The task is to find which of 13 crystals of three elements has a maximum zone-centre phonon frequency without LO shift of 397.7 cm⁻¹, give or take 20.0 cm⁻¹. Each candidate is calculated in turn with PET-OMat-S, using UPET.

The starting point is the mean nearest-neighbour distance of each candidate, which earlier calculations have already supplied:

```
candidate  structure  mean nearest-neighbour distance (Å)
Mg2PbSe3       P-3m1                               2.8281
Cd3Ni4Ge3       P2/m                               2.4709
Ni3P2Cl2        C2/m                               2.2889
Ti2V3Ge3    P6_3/mcm                               2.5070
Si5Ge4C5          Cm                               1.9230
NiRe2Sn         Ama2                               2.5786
CuSbS2          R-3m                               2.6242
CdPb2Se3        Immm                               2.9482
HfMo2Si2      I4/mmm                               2.5064
VIrSi          P-62m                               2.4526
TiSi4C5        I-4m2                               1.9118
NbWSi4          F222                               2.5428
TaNb2P3         Imm2                               2.5432
```

Earlier results for crystals of three elements show that those with a larger mean nearest-neighbour distance mostly have a lower maximum zone-centre phonon frequency without LO shift. This trend guides the choice among the candidates.

We start with VIrSi. Its maximum zone-centre phonon frequency without LO shift is 434.4 cm⁻¹. Too high, so we move to a larger mean nearest-neighbour distance. The choice is HfMo2Si2, whose mean nearest-neighbour distance is 2.5064 Å, and its result is 532.5 cm⁻¹. The result for HfMo2Si2 moved away from the target, against the rule of thumb, so the mean nearest-neighbour distance is not all that counts. The search goes on. To bring the value down toward the target, we take CuSbS2, with a larger mean nearest-neighbour distance of 2.6242 Å. Its result is 244.8 cm⁻¹. A linear estimate from the two latest results suggests a mean nearest-neighbour distance of roughly 2.5616 Å. Among those not yet tried, NiRe2Sn is nearest, with 2.5786 Å. Its result is 231.8 cm⁻¹. With NiRe2Sn, the value went the wrong way despite the rule of thumb. Clearly the mean nearest-neighbour distance is not the only factor, and the search continues. To bring the value up toward the target, we take Ti2V3Ge3, with a smaller mean nearest-neighbour distance of 2.5070 Å. Its result is 410.8 cm⁻¹. Ti2V3Ge3 meets the target with 410.8 cm⁻¹, after five runs.